Target for this series: a volume per atom of 28.04 Å³ for Mg3TeSe2 (P3m1), within 0.05 Å³, by adjusting the biaxial strain in the (0001) plane. Calculations are done with PBEsol in GPAW 26.7.0. Only the settings -1.5, -0.75, 0, +0.75 and +1.5 % were available for the calculations.

A first calculation was made at 0 %. It gave 28.38 Å³. Since the value so far is too high and stretching a crystal usually gives it more volume, the search continued with −0.75 %. This run gave 28.17 Å³.

A linear estimate from the last two results places the target near −1.21 %. The run at −1.5 %, the closest setting available, gave 27.94 Å³. The target of 28.04 Å³ is bracketed by the results for −1.5 % and −0.75 %, which are neighbours among the available settings. Both miss the tolerance, so no setting is accepted. The result for −1.5 % is the closest, at 27.94 Å³. By linear interpolation the target would be reached at about −1.17 %.